The aim is to find the strain along [010] under uniaxial stress at which the minimum direct gap of GaInO3 (Cm) reaches 1.10 eV, within 0.01 eV. Calculations with PBE in VASP 6.6.1 answer this. Runs were possible only at the settings -1, 0, +1 and +2 %.

The starting point is +1 %. It gives 1.14 eV. The value exceeds the target. A second run at 0 % is needed to find the direction. It yields 1.17 eV.

By a linear estimate, the target lies at roughly +2.3 %. The run is made at +2 %, the nearest available setting. It returns 1.11 eV. The result is within the tolerance. No further runs are needed.